For Au5Sn (R32), the pressure is sought that yields a lattice parameter a of 4.952 Å, with a tolerance of 0.009 Å. Answers are obtained from r2SCAN+rVV10 calculations carried out with the unnamed code. In the present work, only the settings 0, 5, 10, 15 and 20 GPa were accessible to calculation.

We begin at 0 GPa, which gives 5.098 Å.

The current value is too high. As pressure usually shortens the lattice parameters, the appropriate next setting is 10 GPa, for which the calculation returned 4.997 Å.

From a linear estimate through the last two points, the target is expected near 14.5 GPa. We therefore run at 15 GPa, the closest available setting, and obtain 4.957 Å.

This falls within the tolerance, and the search is accordingly concluded.